**Adjustment of the share of Mg replaced by Li for a chosen c-axis product of resistivity and mean free path of MgAg (CsCl type)**

To find the share of Mg replaced by Li that gives MgAg (CsCl type) a c-axis product of resistivity and mean free path of 9.506 ×10⁻¹⁶ Ω m² within 0.040 ×10⁻¹⁶ Ω m², I ran a series of PBE calculations with VASP. I could run the calculations only at the following settings: 0, 33.3, 66.7 and 100 %.

My first calculation was made at 66.7 % and gave 9.994 ×10⁻¹⁶ Ω m². Too high a value and no indication of direction led to a second run, at 100 %, which yielded 10.307 ×10⁻¹⁶ Ω m².

According to a linear estimate, the target lies at about 15 %. The run at 0 %, as close to this as the settings allow, gave 9.496 ×10⁻¹⁶ Ω m². This is within the tolerance, so the search ended there after three runs.